# Screening of crystals of the NiAs type for a prescribed c-axis Drude plasma energy

Sought is the crystal among 15 crystals of the NiAs type with a c-axis Drude plasma energy of 5.966 eV, within 0.200 eV. The c-axis Drude plasma energy is calculated one candidate at a time with PBEsol in the unnamed plane-wave code. For each candidate, the Fermi velocity from previous calculations is shown in the table below.

```
candidate	mean Fermi velocity (×10⁵ m/s)
HfS	5.1
PtTe	6.7
LaI	3.8
VSe	2.6
AlAg	8.2
NbN	4.8
CuPt	2.7
ScS	3.7
WP	7.1
TiAl	3.1
AlRu	5.7
PdS	4.3
CuS	4.7
NbRh	4.3
VP	2.4
```

The choice is guided by a trend seen in earlier results for crystals of the NiAs type: the Fermi velocity and the c-axis Drude plasma energy mostly rise together. A c-axis Drude plasma energy of 8.463 eV is obtained for PtTe, the first candidate. The result is too high. CuS, whose Fermi velocity is lower at 4.7 ×10⁵ m/s, follows and gives 7.354 eV. This is too high, so a crystal with a lower Fermi velocity is taken next: ScS, with 3.7 ×10⁵ m/s. It gives 4.586 eV. Too low. A higher Fermi velocity is chosen next, that of PdS (4.3 ×10⁵ m/s), which yields 5.870 eV. This matches 5.966 eV within the tolerance, so the search is concluded with this crystal.